For C (diamond), the pressure is sought at which the change in volume per atom comes to -0.7 %, with a tolerance of 0.1 %. Each run uses PET-MAD-S 1.6 as implemented in UPET 0.3.1. The available runs are restricted to the settings 3, 6, 9 and 12 GPa.

The first run, at 9 GPa, gives -2.1 %. The result lies below the target. To establish the direction, a second calculation is carried out at 12 GPa, which yields -2.7 %. The last two results, joined by a straight line, reach the target at roughly 2.0 GPa. At 3 GPa, the nearest available setting, the result is -0.7 %. The value is within the tolerance of the target, so the search stops here, after three runs in total.

A record of all runs, in the sequence performed, is given in the table below.

```
pressure (GPa)  change in volume (%)
9                               -2.1
12                              -2.7
3                               -0.7
```